Ti2TaAlC2 (P6_3/mmc): finding the biaxial strain in the (0001) plane that gives a chosen mean nearest-neighbour distance

Using PBEsol in VASP, I searched for the biaxial strain in the (0001) plane that brings the mean nearest-neighbour distance of Ti2TaAlC2 (P6_3/mmc) to 2.207 Å, within 0.002 Å. Runs can be done at -3.6, -2.4, -1.2 and 0 % and at no other setting.

The first run, at -1.2 %, gave 2.223 Å. At this point the result was too high. It is known that stretching a crystal usually moves its atoms apart, and that told me which side to search on. The next setting was -3.6 %, with a result of 2.203 Å. The runs at -3.6 % and -1.2 % bracket the target. I tried -2.4 %, in between, and got 2.213 Å. No setting met the tolerance. The target of 2.207 Å lies between the results for -3.6 % and -2.4 %, which are neighbouring settings, but neither result is close enough. The closer of the two is -3.6 %, at 2.203 Å. A straight line between the two results reaches the target at about -3.1 %.

The table below lists every run described above, in the order in which I made them.

```
strain (%)  mean nearest-neighbour distance (Å)
-1.2                                      2.223
-3.6                                      2.203
-2.4                                      2.213
```